# Which of the crystals that contain antimony has the wanted density?

Task: which of 11 crystals that contain antimony has a density of 5.033 g/cm³, within 0.100 g/cm³? We calculate the density with LDA in CP2K, one candidate at a time.

The table below lists the known mean atomic mass of each candidate.

```
candidate        structure  mean atomic mass (u)
GaB3Sb4              P-43m                 73.65
NiSnSb        half-Heusler                 99.72
HgSnSb2Te5            P3m1                133.42
SbAsSe3               Pnma                 86.72
SbP2                P2_1/m                 61.24
CoSb             NiAs type                 90.35
BiSbS2                P3m1                 98.72
LaAgSb2             P4/nmm                122.58
Bi3SbTe6                Pm                151.43
Sb2As2Te3Se3          C2/m                101.31
Mg2SbSe2          P6_3/mmc                 65.66
```

Among crystals that contain antimony, the density is mostly higher where the mean atomic mass is higher. This is known from earlier results. We choose candidates with it in mind. First we calculate Sb2As2Te3Se3. Its density is 6.126 g/cm³. This is too high. So we pick a crystal with a lower mean atomic mass: GaB3Sb4, with 73.65 u. It gives 6.165 g/cm³. The result for GaB3Sb4 moved away from the target. This goes against the rule of thumb. So the mean atomic mass is not all that counts. We continue the search. We are too high. A crystal with a lower mean atomic mass should help. SbP2 has 61.24 u and gives 5.085 g/cm³. This value is close enough to 5.033 g/cm³. We have found our crystal.